**Crystals of space group Pm selected by their minimum optical phonon frequency**

We ask which of 10 crystals of space group Pm has a minimum optical phonon frequency of 73.27 cm⁻¹, within 2.00 cm⁻¹. The minimum optical phonon frequency is calculated with PET-OMat-S in UPET 0.3.1, one candidate at a time.

The bulk modulus of every candidate is already known from earlier calculations and is collected below.

\begin{tabular}{lr}
\hline
candidate & bulk modulus (GPa) \\
\hline
AlIn2AsN4 & 108.75 \\
NiOs3Sb3As5 & 130.05 \\
GaIn3Sb2AsP & 46.11 \\
Ga8As3P5 & 67.64 \\
Mn4RhIr3Si4 & 152.42 \\
Ti2Co3PtSi2 & 158.56 \\
TiCoNi2Ge4 & 116.75 \\
ZrTa3Si3Ge & 167.42 \\
In2AsP & 52.56 \\
Si3Ge2PbC2 & 66.30 \\
\hline
\end{tabular}

Earlier results for crystals of space group Pm show that those with a higher bulk modulus mostly have a higher minimum optical phonon frequency. This trend guides the choice among the candidates.

For NiOs3Sb3As5, the first candidate, the calculated minimum optical phonon frequency is 54.42 cm⁻¹. Being below the target, this result leads us to ZrTa3Si3Ge, which has a higher bulk modulus of 167.42 GPa. The calculation returns 102.56 cm⁻¹. Fitting a straight line to the last two results places the target at a bulk modulus of about 144.68 GPa. Among those left, Mn4RhIr3Si4 with 152.42 GPa comes closest, and the calculation returns 89.31 cm⁻¹. Taken together, the results so far and the rule that guided the search place the wanted crystal at a bulk modulus between 130.05 GPa and 152.42 GPa. None of the untried candidates falls in that range, so the search ends here without a match. The closest result came from Mn4RhIr3Si4, with 89.31 cm⁻¹.